# Searching crystals that contain niobium for a wanted density

Suppose we need a density of 6.0 g/cm³, within 0.2 g/cm³, and have 16 crystals that contain niobium to choose from. Using PBEsol in VASP 6.6.1, we calculate the density of one candidate after another.

We already have the mean atomic mass for all of them, as listed below.

| candidate | structure | mean atomic mass (u) |
|---|---|---|
| Nb7MoN8 | P2/m | 53.65 |
| NbCrSe4 | Cmmm | 76.80 |
| TaNb3O8 | C2/m | 48.97 |
| Nb2WMoSi8 | Cmm2 | 57.52 |
| Ta3NbSi4 | Pmmm | 93.51 |
| TiTaNb2Ir8 | R3m | 162.70 |
| TiTa2Nb3C6 | Pm | 63.38 |
| Hf2TiNbO8 | Pmmm | 52.15 |
| NbCo2Mo | P4mm | 76.68 |
| Li2MgNb2O7 | I4/mmm | 28.00 |
| TaNbCN | R-3m | 74.97 |
| ZrNbSnPbO6 | Imm2 | 60.60 |
| TaNb3N4 | R-3m | 64.46 |
| NbSn2B | R3m | 85.28 |
| K2TaNbO6 | P4/mmm | 44.80 |
| Nb2V2SiGe | P4mm | 64.74 |

For crystals that contain niobium, earlier results suggest that the density is mostly higher when the mean atomic mass is higher. We let this guide the search.

The first candidate is TaNb3N4, with a density of 10.2 g/cm³. Since the value is too high, the next candidate has a lower mean atomic mass: K2TaNbO6 with 44.80 u, giving 5.9 g/cm³. This is the crystal we were looking for.